At what biaxial strain in the (0001) plane does the volume per atom of NaS (P6_3/mmc) reach 22.767 Å³ within 0.050 Å³? Runs with PBEsol in Quantum ESPRESSO settle this. Calculations are available only at 0, +1, +2 and +3 %, so the answer must be chosen from these settings.

Starting at 0 % gives 21.740 Å³.

The value so far is too low. Since stretching a crystal usually gives it more volume, the next run uses +1 %, which gives 22.082 Å³.

A straight line through the last two runs reaches the target near +3.0 %. The nearest available setting, +3 %, gives 22.774 Å³.

The result is within the tolerance, which ends the search after three runs.